The aim is to find the biaxial strain in the (001) plane that brings the density of TiMoN (I-4m2) to 7.39 g/cm³ within 0.01 g/cm³. We calculate this with r2SCAN in VASP. We compute this quantity only at -1.6, -0.8, 0, +0.8 and +1.6 %.

A first calculation at 0 % gives 7.32 g/cm³.

So far the value is too low. The known trend that stretching a crystal usually lowers its density points toward -1.6 %, and the run there produces 7.44 g/cm³.

A linear estimate from the last two runs puts the target near -0.93 %, so we run at -0.8 %, the closest available setting, and obtain 7.38 g/cm³.

This run satisfies the tolerance and completes the search.